Calculations (PBEsol, Quantum ESPRESSO 7.5) are used to find at which biaxial strain in the (0001) plane the volume per atom of CrMoC2 (P6_3/mmc) equals 9.051 Å³, to within 0.020 Å³. The available settings are limited to -3, -2, -1 and 0 %.

At 0 %, 9.180 Å³ is obtained. Because stretching a crystal usually gives it more volume, and the value obtained so far is too high, the search was moved to -2 %. This run gave 8.910 Å³. By a straight line through the two latest results, the target lies at about -1.0 %. The run at -1 %, nearest to it, gives 9.043 Å³. This meets the target of 9.051 Å³ within the tolerance. No further runs were made.

A record of all runs, in chronological order, is given below.

```
strain (%)  volume per atom (Å³)
0                          9.180
-2                         8.910
-1                         9.043
```